Searching over the strain along [010] under uniaxial stress for a wanted mean nearest-neighbour distance of Hf4SO7 (P1)

We vary the strain along [010] under uniaxial stress for Hf4SO7 (P1). The goal is a mean nearest-neighbour distance of 2.108 Å, within 0.001 Å. The calculations use SevenNet-l3i5 in SevenNet. Only a fixed set of settings is available. These are -2, -1, 0 and +1 %.

At 0 %, the first run gives 2.103 Å. Our value is too low. It is known that stretching a crystal usually moves its atoms apart. This points to +1 % as the next setting. With +1 %, the value is 2.108 Å. The search ends here. At +1 % the value is 2.108 Å, which meets the target of 2.108 Å. It took two runs.